Matching a chosen maximum zone-centre phonon frequency without LO shift within a set of crystals of the WC type

We calculate the maximum zone-centre phonon frequency without LO shift of 9 crystals of the WC type with SevenNet-l3i5 in SevenNet, one candidate at a time, until one comes within 7.00 cm⁻¹ of 368.30 cm⁻¹. Earlier calculations give the bulk modulus of all candidates, collected in the following table.

\begin{tabular}{lr}
\hline
candidate & bulk modulus (GPa) \\
\hline
CoCu & 199 \\
ZrHf & 98 \\
CuRh & 198 \\
CoRh & 184 \\
CoPt & 230 \\
CoAg & 136 \\
NbP & 186 \\
MoN & 355 \\
AgMo & 173 \\
\hline
\end{tabular}

For crystals of the WC type, earlier calculations suggest that bulk modulus and maximum zone-centre phonon frequency without LO shift tend to rise together. The choice of the next candidate follows this trend.

First up is CoAg. The calculation gives a maximum zone-centre phonon frequency without LO shift of 237.58 cm⁻¹.

Below target. Going to a higher bulk modulus, we calculate CoPt (230 GPa) and get 238.66 cm⁻¹.

Since we fell short, the next choice is MoN, with a higher bulk modulus of 355 GPa. Its result is 367.22 cm⁻¹.

This crystal meets the target within the tolerance. The search took three runs in total.